The aim is to find, by calculation with r2SCAN in VASP 6.6.1, the biaxial strain in the (0001) plane for which the mean nearest-neighbour distance of NaS (P6_3/mmc) equals 2.5344 Å within 0.0020 Å. Calculations are available at 0, +1, +2 and +3 % and at no other settings.

We begin at +2 %, where the calculation yields 2.5303 Å. With the current result too low, the next step follows from the fact that stretching a crystal usually moves its atoms apart. That step is +3 %, and its value is 2.5408 Å. The neighbouring settings +2 % and +3 % bracket the target of 2.5344 Å, yet neither result lies within the tolerance. The closer of the two is +2 %, with 2.5303 Å. A straight line between the two results reaches the target at about +2.4 %.